Biaxial strain in the (0001) plane as a control on the band gap of BaTiO3 (R3m)

The aim is to find the biaxial strain in the (0001) plane at which BaTiO3 (R3m) attains a band gap of 2.53 eV, to within 0.01 eV. Calculations with PBE in PySCF provide the answer. The crystal structures rest on a relaxation with PBEsol, carried out before the present calculations. Only the settings 0, +1.5, +3 and +4.5 % enter the calculations, so the answer must come from among them.

Starting at +1.5 %, we find 2.39 eV. We need a second point to find the direction, as the result is too low. At +4.5 %, the calculation yields 2.53 eV. This meets the target of 2.53 eV within the tolerance, so no further runs are needed.